# Finding the strain along [001] under uniaxial stress that gives Ge2Sb2Te5 (Cm) a chosen transverse strain

The question is which strain along [001] under uniaxial stress brings the transverse strain of Ge2Sb2Te5 (Cm) to 0.3 %, within 0.1 %. Calculations with r2SCAN in VASP 6.6.1 answer it. The set of possible settings is limited to -3, -1.5, +1.5 and +3 %.

First setting: +3 %. Result: -0.5 %.

The value so far is too low. It is known that a crystal that is stretched in one direction usually shrinks across it. This points to +1.5 %. The run there gave -0.3 %.

A straight line through the last two results points to roughly -3.0 %. The next run uses -3 %, the nearest setting. It yields 0.7 %.

A straight line through the last two runs reaches the target near -1.2 %. The nearest available setting is -1.5 %. It gives 0.3 %.

This meets the target of 0.3 % within the tolerance. The search stops after four runs.